At what strain along [111] under uniaxial stress does the uniaxial stress of Mg2PdPt (Heusler) come to 0.55 GPa, within 0.10 GPa? Calculations with SevenNet-l3i5 in SevenNet will settle this. The calculations are limited to a fixed set of settings, namely -1, -0.5, +0.5 and +1 %, and no values in between are available.

A first run at −1 % yields −1.18 GPa.

The value so far is too low. Since more stretching needs more tensile stress, the next setting should lie on the side this indicates, and so we take +0.5 %, which gives 0.55 GPa. With this the target of 0.55 GPa is reached within the tolerance, and the search ends after two runs.